Screening crystals that contain calcium by effective hole mass

The question here is which of 8 crystals that contain calcium has an effective hole mass of 0.8 mₑ, within 0.1 mₑ. We calculate the effective hole mass for one candidate at a time, using TPSS in Quantum ESPRESSO 7.5. Structural relaxation was done beforehand with r2SCAN.

The candidates and their band gap, as known from earlier calculations, are these:

| candidate | band gap (eV) |
|---|---|
| Ba2CaB2O6 (R-3m) | 4.6 |
| CaCN2 (R-3m) | 4.0 |
| CaS2 (I4/mmm) | 1.4 |
| CsCaBr3 (cubic perovskite) | 4.8 |
| SrCaC2O6 (Pmc2_1) | 5.2 |
| CaAl2C2 (P-3m1) | 0.8 |
| NaCaBr3 (cubic perovskite) | 3.5 |
| Ca4IBr7 (Cm) | 4.3 |

To choose among the candidates, we relied on a trend seen in earlier results for crystals that contain calcium: a larger band gap mostly comes with a larger effective hole mass. The search begins with SrCaC2O6. Its effective hole mass is 4.0 mₑ. Too high, so we move to a smaller band gap. The candidate CaAl2C2 has 0.8 eV and gives 0.5 mₑ. A linear estimate from the last two results gives a band gap of about 1.2 eV. The closest remaining candidate is CaS2, at 1.4 eV. It gives 0.8 mₑ. This is the crystal we were looking for, so the search ends here.